### Tuning the minimum direct gap of GaIn5Se6 (single layer) by biaxial strain in its plane

Target: a minimum direct gap of 1.132 eV for GaIn5Se6 (single layer), within 0.030 eV. Parameter: biaxial strain in its plane. Method: PBE in VASP 6.6.1. Calculations are available only at the following settings: 0, +1.2, +2.4 and +4.8 %.

At +1.2 %, the calculated value is 1.298 eV. As the value is too high and one run gives no direction, a second calculation is performed at 0 %, with the result 1.496 eV. A linear estimate from the last two points puts the target near +2.2 %. The run at +2.4 %, the closest available setting, gives 1.116 eV. The deviation from the target is within the tolerance, which ends the search.